# Which of the crystals of two elements meets a set density of states near the Fermi level

The target was a density of states near the Fermi level of 0.61 states/eV per atom, within 0.05 states/eV per atom, among 12 crystals of two elements. Calculations used TPSS in Quantum ESPRESSO 7.5, one candidate at a time. The calculations used structures relaxed beforehand with r2SCAN. Each candidate's mean atomic mass was available in advance and is tabulated here.

| candidate | structure | mean atomic mass (u) |
|---|---|---|
| TaW3 | Cu3Au type | 183.1 |
| CaSi2 | fluorite | 32.1 |
| SiC | NiAs type | 20.0 |
| NbMo | R-3m | 94.4 |
| Sc2Si | P-62m | 39.3 |
| TaMo7 | C2/m | 106.6 |
| PdO | wurtzite | 61.2 |
| TiH2 | fluorite | 16.6 |
| MoP2 | Cmc2_1 | 52.6 |
| LaB6 | Pm-3m | 29.1 |
| ScBe5 | P6/mmm | 15.0 |
| WSi2 | P6/mmm | 80.0 |

Earlier data on crystals of two elements linked a higher mean atomic mass with a higher density of states near the Fermi level in most cases. This relation, limited to crystals of two elements, directed the search.

1. For NbMo, the first candidate, the result was 0.90 states/eV per atom.
2. Above target, so the search moved to a lower mean atomic mass: PdO (61.2 u) gave 0.59 states/eV per atom.

The match was found here, after two runs.